**Memo: which of the crystals with the rock-salt structure meets the wanted mean nearest-neighbour distance**

I want to find which of the 10 crystals with the rock-salt structure reaches a mean nearest-neighbour distance of 2.53 Å, within 0.04 Å. To answer this I calculate one candidate at a time with rev-vdW-DF2 in VASP. The mean atomic mass of each candidate is known in advance, as listed here.

```
candidate  mean atomic mass (u)
NiO                        37.3
PbTe                      167.4
NaBr                       51.4
SnO                        67.4
MnS                        43.5
MoN                        55.0
WC                         97.9
BaS                        84.7
PbO                       111.6
SrS                        59.8
```

My choice follows a trend from earlier results for crystals with the rock-salt structure: a higher mean atomic mass mostly means a larger mean nearest-neighbour distance.

1. I began with NaBr. Its mean nearest-neighbour distance comes out as 2.97 Å.
2. Above the target, so next comes NiO, whose mean atomic mass is lower at 37.3 u. It gives 2.08 Å.
3. From the last two runs, a straight line reaches the target at a mean atomic mass of about 44.4 u. I took MnS (43.5 u), the nearest one left, and got 2.51 Å.

That matches the target of 2.53 Å, and the search ends after three runs.